Which of the 12 crystals that contain calcium has a minimum direct gap of 1.951 eV? A result within 0.200 eV is accepted, and the minimum direct gap is obtained for each candidate separately from r2SCAN calculations in VASP 6.6.1. The formation energy of each candidate is known from earlier calculations and is listed in the table below.

| candidate | structure | formation energy (eV/atom) |
|---|---|---|
| CaMgAsBr | Pmm2 | -1.253 |
| Ca2SiO4 | P6_3mc | -3.117 |
| CsCaIBr2 | P4/mmm | -2.231 |
| CaMg2AsN | P4/mmm | -1.018 |
| Ca4As2O | I4/mmm | -1.958 |
| CaMgMo2N6 | Cm | -0.671 |
| Ca8Bi3PO2 | Amm2 | -1.770 |
| Ca2Si | antifluorite | -0.539 |
| BaCaZrHfO6 | Pm | -3.635 |
| Ca2AuN | Heusler | -0.353 |
| Ca3HfTiO7 | I4mm | -3.446 |
| SrCaHf2O6 | P4/mmm | -3.654 |

The selection is guided by earlier results for crystals that contain calcium, in which a higher formation energy mostly accompanies a smaller minimum direct gap.

1. A first calculation is made for Ca2AuN, giving 0.817 eV.
2. A value below the target calls for a crystal with a lower formation energy. The choice falls on CaMgAsBr (-1.253 eV/atom), which yields 1.729 eV.
3. Drawing a straight line through the two most recent results places the target near a formation energy of -1.472 eV/atom. The candidate closest to this is Ca8Bi3PO2 (-1.770 eV/atom), which yields 1.601 eV.
4. Against expectation, Ca8Bi3PO2 has taken the search further from the target. Thus the formation energy alone does not decide the outcome, and further candidates must be tried. As the result is too low, CsCaIBr2 is taken next, its formation energy of -2.231 eV/atom being lower. The calculation gives 5.022 eV.
5. The linear estimate from the last two results is a formation energy of about -1.817 eV/atom. Since Ca4As2O, at -1.958 eV/atom, is the closest candidate remaining, it is calculated next, giving 1.822 eV.

Since the target of 1.951 eV is met within the tolerance, this crystal is taken as the answer.